I search 8 films with (100) faces for an ionisation energy of 5.23 eV, within 0.10 eV. Each candidate gets its own HSE06 calculation in VASP 6.6.1.

The mean nearest-neighbour distance of each candidate is known from earlier calculations and appears in the table below.

| candidate | crystal structure | film | mean nearest-neighbour distance (Å) |
|---|---|---|---|
| K2S3(100) | Cmc2_1 | 7.2 Å | 2.488 |
| InAlN2(100) | Pna2_1 | 8.6 Å | 1.887 |
| CdAg2SiTe4(100) | I-42m | 9.4 Å | 2.594 |
| Al2AsP(100) | Pmn2_1 | 5.9 Å | 2.354 |
| TaNO(100) | P2_1/c | 9.8 Å | 1.976 |
| Ga2In3P5(100) | I-4m2 | 4.0 Å | 2.389 |
| SrZnAsF(100) | P4/nmm | 6.1 Å | 2.425 |
| Ta2ZnO6(100) | P4_2/mnm | 9.5 Å | 1.904 |

Earlier results for films with (100) faces show that those with a larger mean nearest-neighbour distance mostly have a lower ionisation energy, and I use that to guide the choice. The first candidate is Al2AsP(100), with an ionisation energy of 6.12 eV. Too high, so I move to a larger mean nearest-neighbour distance. K2S3(100) has 2.488 Å and comes out at 5.20 eV. That is within the tolerance, so this is the crystal the search was for.